# Searching among point defects in crystals that contain zinc for a chosen substitution energy

The search here runs through 9 point defects in crystals that contain zinc, looking for a substitution energy of 5.2 eV within 0.2 eV. Each candidate is calculated in turn with r2SCAN, using the unnamed plane-wave code. The table below lists the change in volume per atom of each candidate, taken from earlier calculations.

\begin{tabular}{lrrr}
\hline
candidate & crystal structure & defect & change in volume (\%) \\
\hline
ZnGeAs2 & I-42d & Nb-doped, cell of 40 atoms & 0.74 \\
ZnAl2O4 & spinel & Se-doped, cell of 56 atoms & 2.10 \\
Mg3ZnO4 & P2/m & Ga-doped, cell of 32 atoms & 1.69 \\
ZnTe & wurtzite & Au-doped, cell of 36 atoms & 0.17 \\
MgZnSe2 & P3m1 & Al-doped, cell of 36 atoms & 1.07 \\
Mg2ZnO3 & P2/m & Au-doped, cell of 48 atoms & 2.04 \\
Zn5CdO6 & P3m1 & Fe-doped, cell of 48 atoms & 0.48 \\
Ba3Zn2Au2P4 & P-3m1 & Cu-doped, cell of 44 atoms & -0.44 \\
ZnHg2Te3 & C2 & In-doped, cell of 24 atoms & -0.51 \\
\hline
\end{tabular}

For point defects in crystals that contain zinc, earlier calculations suggest that the substitution energy is mostly higher when the change in volume per atom is larger. The choice of candidates follows that trend. The first candidate is Se-doped ZnAl2O4, and its substitution energy comes out as 10.9 eV. Too high, then. Next is Fe-doped Zn5CdO6, whose change in volume per atom of 0.48 % is smaller, and it yields 0.7 eV. A linear estimate aims at a change in volume per atom of about 1.19 %, and Al-doped MgZnSe2, at 1.07 %, is the nearest candidate remaining. It gives 1.2 eV. Below the target, then. Next in line is Au-doped Mg2ZnO3, chosen for its larger change in volume per atom of 2.04 %, and it gives 5.3 eV. This is the crystal the search was looking for, found after four runs.